This search asks which of 12 crystals of two elements reaches a minimum direct gap of 3.04 eV, within 0.10 eV. The minimum direct gap is computed for a single candidate at each step, with PBEsol+D3(BJ) in PySCF 2.15.1. All calculations start from structures relaxed earlier with PBEsol. Here are the candidates together with their known mean atomic mass.

```
candidate     structure  mean atomic mass (u)
In2Se3             P6_1                    93
CaH2               Pnma                    14
AlP         zinc blende                    29
ZnS            wurtzite                    49
AlN            wurtzite                    20
CsCl          rock salt                    84
In2S3              P6_1                    65
ZnTe           wurtzite                    96
SiC              P6_3mc                    20
Rb2S       antifluorite                    68
Li2Te      antifluorite                    47
GaAs        zinc blende                    72
```

In earlier results for crystals of two elements, mean atomic mass and minimum direct gap mostly move in opposite directions: a higher mean atomic mass tends to mean a smaller minimum direct gap. Our first calculation is for Rb2S, and it gives a minimum direct gap of 2.43 eV. Since the result is below the target, we pick a crystal with a lower mean atomic mass, namely Li2Te (47 u). It gives 3.02 eV. This is close enough, so the search ends with this crystal after two runs.